Which of 12 crystals of space group Fm-3m reaches a density of 3.05 g/cm³, within 0.20 g/cm³? Candidates are calculated one after another with PBE in VASP. The candidates, with their known mean atomic mass:

| candidate | mean atomic mass (u) |
|---|---|
| Al3C | 23.24 |
| Sr2SnB6 | 39.87 |
| Nb8H | 82.70 |
| C7N | 12.26 |
| Al3W | 66.20 |
| Rb2MgGaC6N6 | 26.32 |
| Tl2B6Te | 66.80 |
| CuMo3 | 87.85 |
| NaS7 | 30.93 |
| ZnSe3 | 75.57 |
| Sr | 87.62 |
| ZrAs3 | 79.00 |

For crystals of space group Fm-3m, earlier results link a higher mean atomic mass to a higher density in most cases. This trend guides which candidate comes next. The first candidate is Al3W, with a density of 7.10 g/cm³. The result is above target. Next is Al3C, with a lower mean atomic mass of 23.24 u, giving 2.69 g/cm³. The last two results, joined by a straight line, point to a mean atomic mass of about 26.75 u. Next is Rb2MgGaC6N6 (26.32 u): 2.15 g/cm³. For Rb2MgGaC6N6, the result departs from the target despite its mean atomic mass. The search goes on. Sr2SnB6 follows, chosen for its higher mean atomic mass of 39.87 u. Result: 4.67 g/cm³. Linear estimate: mean atomic mass near 31.16 u. The nearest remaining candidate, NaS7 at 30.93 u, gives 3.10 g/cm³. The target is met within the tolerance, and this crystal ends the search.